This entry identifies which of 11 crystals that contain nitrogen has a band gap of 4.5 eV, within 0.1 eV. It calculates the band gap for one candidate at a time with HSE06@PBE in GPAW 26.7.0. The geometries rest on a prior relaxation with r2SCAN, a different method from the one used for the values.

Each candidate comes with a known mean atomic mass, given below.

| candidate | mean atomic mass (u) |
|---|---|
| Ba2CdN2 (I4/mmm) | 83 |
| CaMgNCl (I-4m2) | 28 |
| LuHfNO2 (Pmma) | 80 |
| Ba2NF (P-3m1) | 77 |
| AlB2N3 (P3m1) | 15 |
| NaNbN2 (R-3m) | 36 |
| Ga3SbN4 (Cm) | 48 |
| CaMgNF (I-4m2) | 24 |
| AlGaIn4N6 (Cm) | 53 |
| AlN (rock salt) | 20 |
| BaTaNO2 (P4/mmm) | 73 |

For crystals that contain nitrogen, earlier results link a higher mean atomic mass to a smaller band gap in most cases. The choice of the next candidate follows this trend.

The first result, for NaNbN2, is 2.1 eV.

The result falls short of the target. The search moves to a lower mean atomic mass and takes AlB2N3 (15 u), which gives 4.5 eV.

The crystal therefore fits the target, which ends the search.